Task: among 13 films that contain nitrogen, identify one whose minimum direct gap is 1.9 eV to within 0.1 eV. The minimum direct gap is obtained with PBEsol calculations in VASP, one crystal at a time. From earlier calculations, the mean nearest-neighbour distances of the candidates are as follows.

| candidate | crystal structure | film | mean nearest-neighbour distance (Å) |
|---|---|---|---|
| AlIn2Sb2N(11-20) | P3m1 | 4.1 Å | 2.316 |
| ScAl3In2N6(10-10) | P31m | 4.9 Å | 1.894 |
| Si2Ge2PN3O2(100) | – | 10 Å, P at the surface | 1.736 |
| AlB2N3(100) | I-4m2 | 5.4 Å | 1.502 |
| MgGeN2(11-20) | R3m | 6.4 Å | 1.846 |
| LiMgN(001) | Pnma | 12.5 Å | 2.028 |
| Ga3As2N(100) | Imm2 | 7.5 Å | 2.085 |
| AlN(10-10) | P6_3/mmc | 8.6 Å | 1.885 |
| LaCN2Cl(010) | P2_1/m | 6.0 Å | 1.773 |
| Ge2SnN4(010) | P2_1/m | 6.4 Å | 1.822 |
| Sc2AlN3(100) | C2/m | 9.2 Å | 2.043 |
| Sc3Ga2N5(001) | C2/m | 14.8 Å | 2.053 |
| Si2CN4(100) | Aea2 | 5.5 Å | 1.465 |

We are guided by earlier results for films that contain nitrogen: where the mean nearest-neighbour distance is larger, the minimum direct gap is mostly smaller. We begin with MgGeN2(11-20), which gives 1.0 eV. Too low, so Si2Ge2PN3O2(100) is tried next, with its smaller mean nearest-neighbour distance of 1.736 Å. Result: 1.9 eV. We have found the crystal matching 1.9 eV, after two runs.